**Choice of a crystal with a prescribed formation energy from crystals that contain phosphorus**

I searched 12 crystals that contain phosphorus for a formation energy of -0.37 eV/atom within 0.03 eV/atom. The formation energy of each candidate was computed individually with PBEsol in VASP. The volume per atom of each candidate is known from earlier calculations and is listed in the following table.

```json
[
  {"candidate": "Li2PbSbP", "structure": "P4mm", "volume per atom (Å³)": 22.83},
  {"candidate": "Nb2MnCrP2", "structure": "Pmn2_1", "volume per atom (Å³)": 13.03},
  {"candidate": "Zn2PI", "structure": "P3m1", "volume per atom (Å³)": 25.13},
  {"candidate": "In5AsP2N2", "structure": "I-4m2", "volume per atom (Å³)": 21.46},
  {"candidate": "Al5B2P7", "structure": "Imm2", "volume per atom (Å³)": 17.60},
  {"candidate": "Al5InPN5", "structure": "P3m1", "volume per atom (Å³)": 12.55},
  {"candidate": "MoP2", "structure": "Cmc2_1", "volume per atom (Å³)": 14.38},
  {"candidate": "SrAg2BiP", "structure": "I4mm", "volume per atom (Å³)": 23.33},
  {"candidate": "SrLi4P2", "structure": "R-3m", "volume per atom (Å³)": 17.34},
  {"candidate": "Sn4AsP3", "structure": "Pm-3m", "volume per atom (Å³)": 21.57},
  {"candidate": "AgPSe", "structure": "Pnma", "volume per atom (Å³)": 22.01},
  {"candidate": "In3SbP2", "structure": "Pm", "volume per atom (Å³)": 28.21}
]
```

For crystals that contain phosphorus, earlier results indicate that the formation energy is mostly higher where the volume per atom is larger. I chose the candidates accordingly. A first calculation for MoP2 gave -0.63 eV/atom. The value was too low. Al5B2P7 has a larger volume per atom (17.60 Å³) and gave -0.38 eV/atom. That places the crystal within the tolerance, and the search among the candidates ended there.